### Tuning the lattice parameter c of ScInO3 (R3c) by pressure

To find the pressure that brings the lattice parameter c of ScInO3 (R3c) to 13.852 Å (within 0.040 Å), a series of PBEsol calculations was run in VASP 6.6.1. Runs are available only at 0, 5, 10, 15 and 20 GPa.

The first run, at 20 GPa, gives 13.684 Å. At this stage the value is too low. Given that pressure usually shortens the lattice parameters, 15 GPa is the setting to try. It returns 13.866 Å. That is within tolerance of the target, so the search stops here.